Calculations with LDA in CP2K 2026.2 are used to find the strain along [100] under uniaxial stress at which the volume per atom of VNi2 (Immm) equals 10.604 Å³ to within 0.007 Å³. Runs can only be made at the following settings: -2, -1, 0, +1 and +2 %.

The first run, at -2 %, gives 10.567 Å³. Status: the value is too low. It is known that stretching a crystal usually gives it more volume. Setting 0 % lies on the side this indicates, and its result is 10.645 Å³.

A straight line through the two latest points meets the target near -1.1 %, so -1 % is chosen. Result: 10.609 Å³. This is within tolerance of the target, and the search ends.

The following table records each of the runs above in the sequence in which they were made.

| strain (%) | volume per atom (Å³) |
|---|---|
| -2 | 10.567 |
| 0 | 10.645 |
| -1 | 10.609 |